We look for an elastic constant C11 of 44.4 GPa, within 8.0 GPa, among 9 crystals that contain bismuth, calculating one candidate at a time with PET-OMat-S in UPET 0.3.1.

Here is the volume per atom of each candidate, as found in earlier calculations.

```
candidate,structure,volume per atom (Å³)
TiAlBi2O6,R3,12.2
NaGe2BiP4,I-4,24.3
AlFeBi2O6,R3,12.1
Ga3BiSbP,P3m1,28.1
PtBi4,P4/nbm,28.6
In2Ni2Bi,P3m1,19.9
Ti4GaBiC2,P-6m2,15.0
In2Ag2Bi,P3m1,25.6
Cs4NbBiCl12,R-3m,37.2
```

For crystals that contain bismuth, earlier results suggest that the elastic constant C11 is mostly lower when the volume per atom is larger. We let this guide the search. First comes Ti4GaBiC2: 240.3 GPa. Too high. We pick a crystal with a larger volume per atom, Cs4NbBiCl12 (37.2 Å³), and get 10.3 GPa. Since the value is too low, the next candidate has a smaller volume per atom: PtBi4 with 28.6 Å³, giving 107.3 GPa. After three runs, we stop. The results and the search rule point to a volume per atom between 28.6 Å³ and 37.2 Å³ for the wanted crystal. No candidate left untried has a value there. The nearest we found was 10.3 GPa, for Cs4NbBiCl12.